## Selecting from films with (110) faces by electron affinity

Using VASP with rev-vdW-DF2, candidates from 11 films with (110) faces are calculated one by one until one has an electron affinity of 4.004 eV within 0.070 eV. The band gap of each candidate is known from earlier calculations, as listed below.

```
candidate       crystal structure                     film  band gap (eV)
SnPb2Se3(110)                   –  13 Å, Sn at the surface          0.735
PbSe(110)                       –  13 Å, Pb at the surface          0.826
PbS(110)                        –   8 Å, Pb at the surface          1.253
GePbS2(110)                     –   8 Å, Ge at the surface          0.795
MgSn2PbS4(110)                  –  12 Å, Mg at the surface          1.052
SnSe(110)               rock salt                    8.4 Å          0.680
PbSnS2(110)                     –  12 Å, Pb at the surface          1.006
GaSb(110)             zinc blende                   10.8 Å          0.337
GePb2Se3(110)                   –  13 Å, Ge at the surface          0.502
ZnPbS2(110)                     –   8 Å, Zn at the surface          0.454
CdPb2Se3(110)                   –  13 Å, Cd at the surface          0.195
```

Earlier results for films with (110) faces show that those with a larger band gap mostly have a smaller electron affinity. This guides the choice.

1. The first candidate is CdPb2Se3(110), and its electron affinity comes out as 5.099 eV.
2. That is too high, so a crystal with a larger band gap is next: SnPb2Se3(110), whose band gap is 0.735 eV. It gives 4.397 eV.
3. Linear estimate: a band gap near 1.037 eV. The closest remaining candidate is MgSn2PbS4(110) at 1.052 eV, which yields 3.386 eV.
4. Drawing a straight line through the last two points suggests a band gap of roughly 0.858 eV, so PbSe(110) (0.826 eV) is next. It gives 4.067 eV.

The search ends here, after four runs: this crystal meets the target, 4.004 eV.